## Which of the point defects in crystals that contain germanium comes closest to the wanted change in volume per atom

We want to find, among 11 point defects in crystals that contain germanium, one whose change in volume per atom is −1.43 % to within 0.09 %. Each candidate is calculated in turn with PET-MAD-S 1.6 in UPET. Below is the distance to the site's neighbours of every candidate as obtained in earlier calculations.

```
candidate,crystal structure,defect,mean distance to neighbours (Å)
Si5Ge9,R3m,"P-doped, cell of 42 atoms",2.408
SiGe,zinc blende,"Al-doped, cell of 32 atoms",2.444
Si3Ge5,P3m1,20% Al,2.489
TaGe2,P6_222,"Sb-doped, cell of 27 atoms",2.860
Si4GeC2,R3m,"Sn-doped, cell of 42 atoms",2.449
Ga13Ge2,R-3m,"N-doped, cell of 30 atoms",1.742
Si5Ge3,R3m,5% As,2.472
Si3Ge3Sn2,P3m1,"8.33% Al, −1.5% biaxial strain in the (0001) plane",2.494
Sr2Al2GaGe,Pmm2,"Pb-doped, cell of 24 atoms",2.665
Si15Ge,Cm,"Al-doped, cell of 48 atoms",2.455
Si3Ge4Sn,Amm2,"6.25% Sb, +2.4% biaxial strain in the (001) plane",2.667
```

Since earlier results for point defects in crystals that contain germanium show that those with a larger distance to the site's neighbours mostly have a larger change in volume per atom, we let the distance to the site's neighbours guide which candidate comes next.

The search begins with Si3Ge4Sn with 6.25% Sb, at 1.06 %. That is too high, so a crystal with a smaller distance to the site's neighbours is next: N-doped Ga13Ge2, whose distance to the site's neighbours is 1.742 Å. It gives −1.39 %. This crystal meets the tolerance, and the search closes after two runs.